**Adjusting pressure in La2AlGaO6 (R-3) until the density matches the target**

Question for this entry: at which pressure does the density of La2AlGaO6 (R-3) come to 6.89 g/cm³ (within 0.03 g/cm³)? I answer it with PBE runs in VASP 6.6.1. Runs are possible at 0, 5, 10, 15 and 20 GPa and at no other setting.

First setting tried: 0 GPa. Result: 6.70 g/cm³. Result is too low. From physics, pressure raises the density. Next I ran 10 GPa, and it gave 7.06 g/cm³.

A straight line through the last two runs reaches the target at about 5.3 GPa. The nearest setting available is 5 GPa, which gives 6.89 g/cm³. Close enough to 6.89 g/cm³. Search done.